Task: find the share of Ge replaced by Sb at which the lattice parameter a of SiGe7 (R3) reaches 10.017 Å, within 0.010 Å. Calculations with PET-OMAD-S in UPET 0.3.1. Runs are available only at 0, 3.57, 7.14 and 14.29 %.

Initial setting 3.57 %, result 9.805 Å. To see which way to go from a value that is too low, run at 0 %. It gives 9.727 Å.

A line through the last two results gives about 13.3 %. Nearest setting is 14.29 %, result 10.016 Å. This is within the tolerance around the target of 10.017 Å, so the search ends here after three runs.

Table of runs, in the sequence in which they were carried out:

```
share replaced (%)   a (Å)
3.57                 9.805
0                    9.727
14.29               10.016
```